The aim is to find the pressure at which W3Si4Ge2 (Cm) has a mean nearest-neighbour distance of 2.6038 Å, within 0.0010 Å. Each run is an r2SCAN calculation in VASP 6.6.1. Calculations are limited to 0, 2, 4 and 8 GPa.

Starting at 2 GPa gives 2.5991 Å.

The search moves to 0 GPa, because the value is too low and pressure usually brings the atoms closer together. At 0 GPa the result is 2.6043 Å.

At 0 GPa, the result is 2.6043 Å, which meets the target of 2.6038 Å. This took two runs.

By interpolation, the setting for exactly 2.6038 Å is about 0.19 GPa.